## Control of transverse strain in NdS (rock salt) by strain along [001] under uniaxial stress

At what strain along [001] under uniaxial stress does the transverse strain of NdS (rock salt) reach 0.099 %, within 0.020 %? Calculations with PBE in the unnamed plane-wave code are used to answer this. Calculations are available only at -2.4, -1.2, +1.2 and +2.4 %.

The first run, at +1.2 %, gives -0.083 %.
The value so far is too low. Since a crystal that is stretched in one direction usually shrinks across it, the next setting is -2.4 %, which gives 0.245 %.
A straight line through the last two runs reaches the target at about -0.8 %. The nearest available setting is -1.2 %, which gives 0.112 %.
This meets the target of 0.099 % within the tolerance, and no further runs are needed.